Selecting one of the crystals that contain cadmium by its density

Among 12 crystals that contain cadmium, I looked for one with a density of 6.454 g/cm³ within 0.100 g/cm³, calculating the density with LDA in the unnamed code for one candidate at a time.

The following table lists the mean atomic mass, already known for every candidate.

```
candidate    structure  mean atomic mass (u)
CdSnO2            P4mm                  65.8
CdPbSeS          I-4m2                 107.7
Zn5CdS3O3         P3m1                  48.6
Cd6TeSe3S2        P3m1                  91.9
Cd2Au           I4/mcm                 140.6
Be5CdO6             Cm                  21.1
AlInCdO4           R3m                  45.5
Mg3Cd4            C2/m                  74.7
Be2Cd2HgTe5        R3m                 108.1
CdSn5Se6          Cmm2                  98.3
Cd2Pb2SeS3      I4/mmm                 101.8
Cd2HgSeS2           Cm                  94.8
```

Among crystals that contain cadmium, a higher mean atomic mass has in earlier calculations mostly gone together with a higher density, and I relied on this to choose the next candidate. My first calculation was for CdPbSeS, giving 7.664 g/cm³. The result lies above the target, which calls for a lower mean atomic mass. I took Cd6TeSe3S2, at 91.9 u, and its calculation gave 5.678 g/cm³. A linear estimate from the last two results places the target near a mean atomic mass of 98.1 u. The nearest remaining candidate is CdSn5Se6, with 98.3 u, which gave 6.407 g/cm³. This matches the target of 6.454 g/cm³ within the tolerance, so the search ended here after three runs.